Among 13 crystals that contain mercury, we look for one with a formation energy of -0.7350 eV/atom, to within 0.0300 eV/atom. Each candidate is calculated in turn, with r2SCAN in VASP 6.6.1. Here is the mean nearest-neighbour distance for each candidate, taken from earlier calculations.

```
candidate           mean nearest-neighbour distance (Å)
Ga2HgS4 (Ama2)                                     2.31
CdHgO2 (R-3m)                                      2.08
ZnHgSnTe3 (Cm)                                     2.74
GaHgRe2 (P4/mmm)                                   2.66
CdHg4Te3Se2 (C2/m)                                 2.90
HgSbAsO6 (P312)                                    1.92
HgCdSe2 (P4/mmm)                                   2.86
Cu2HgSiS4 (I-42m)                                  2.24
HgPbSe (P4/nmm)                                    3.01
MgHgS2 (I-42d)                                     2.48
Zn3HgTe2Se2 (Pm)                                   2.54
Ba2HgH6 (I4/mmm)                                   2.25
HgS (P4_2/mnm)                                     2.52
```

Earlier results give a guide for crystals that contain mercury: when the mean nearest-neighbour distance is larger, the formation energy is mostly higher as well.

The first candidate is Ba2HgH6, and its formation energy comes out as -0.3478 eV/atom. Since the result is above the target, we pick HgSbAsO6, with a smaller mean nearest-neighbour distance of 1.92 Å. Result: -1.2464 eV/atom. A linear estimate from the last two results points to a mean nearest-neighbour distance of roughly 2.11 Å. The closest remaining candidate is CdHgO2, at 2.08 Å, which gives -0.8401 eV/atom. Drawing a straight line through the two latest results, we expect the target near a mean nearest-neighbour distance of 2.12 Å. We take Cu2HgSiS4 (2.24 Å) and get -0.5012 eV/atom. Let's close this search. Our rule and the runs so far tell us the right crystal should sit between 2.08 Å and 2.24 Å in mean nearest-neighbour distance. There is no remaining candidate in that interval. Of everything we computed, CdHgO2 came closest, with -0.8401 eV/atom.